The question is at which pressure the mean nearest-neighbour distance of NbWMoSi6 (Imm2) reaches 2.5986 Å, within 0.0010 Å. We answer it with r2SCAN calculations in VASP 6.6.1. Only 0, 2, 4 and 8 GPa are possible settings for a run here.

The first run, at 0 GPa, gives 2.6122 Å.

So far the result is too high. The physics helps here: pressure usually brings the atoms closer together. Following that, we run 2 GPa and obtain 2.6050 Å.

Fit a straight line to the last two results and the target lands at roughly 3.8 GPa. At 4 GPa, the nearest setting, we get 2.5981 Å.

That lands within the tolerance around the target 2.5986 Å, and we stop.